This memo tracks a search over 11 crystals of three elements. Target effective electron mass: 0.476 mₑ, within 0.010 mₑ. Runs use r2SCAN in VASP, one crystal at a time.

From earlier calculations, the minimum direct gap of every candidate is known. It is listed below.

| candidate | minimum direct gap (eV) |
|---|---|
| SnSeS (Cc) | 1.944 |
| Ca2ZnO3 (P-6m2) | 2.243 |
| AlB3P4 (Cm) | 1.054 |
| AlIn3N4 (Pc) | 0.820 |
| HfGeO4 (P2_1/c) | 3.311 |
| PbAs2O6 (P-31m) | 3.322 |
| CdPb3S4 (Pmmm) | 0.512 |
| Al4SbP3 (Amm2) | 0.815 |
| ZrSiO4 (P2_1/c) | 3.244 |
| Lu3AsSe3 (R3m) | 1.247 |
| Mg6ZnO7 (R-3m) | 4.295 |

Guide for the choice: among crystals of three elements, a larger minimum direct gap has mostly come with a larger effective electron mass in earlier results.

First candidate: HfGeO4. Its effective electron mass is 0.451 mₑ. Too low, so we look for a larger minimum direct gap. PbAs2O6 has 3.322 eV. It gives 0.367 mₑ. The run on PbAs2O6 did not follow the minimum direct gap trend. The result moved away from the target. The search goes on. A larger minimum direct gap should bring the value up, so Mg6ZnO7 is chosen, with 4.295 eV. Its result is 0.477 mₑ. This crystal fits the target 0.476 mₑ. The search ends here, after three runs.